# Ionisation energy of ZnSiN2 (P3m1) as a function of thickness of a film with (11-20) faces

We search for the thickness of a film with (11-20) faces that brings the ionisation energy of ZnSiN2 (P3m1) to 5.562 eV ± 0.020 eV, using PBE in VASP 6.6.1. Only 4.6, 6.1, 7.7 and 9.2 Å can be used as settings for the runs.

At 7.7 Å, the first calculation yields 5.196 eV. The value is below the target. To see the direction of change, the next run is at 6.1 Å, which gives 5.377 eV.

The change was in the right direction but too small, so the next run is at 4.6 Å. It gives 5.574 eV. That matches the target of 5.562 eV within the tolerance, and the search stops here.

The table gives every run in the order of execution.

| thickness (Å) | ionisation energy (eV) |
|---|---|
| 7.7 | 5.196 |
| 6.1 | 5.377 |
| 4.6 | 5.574 |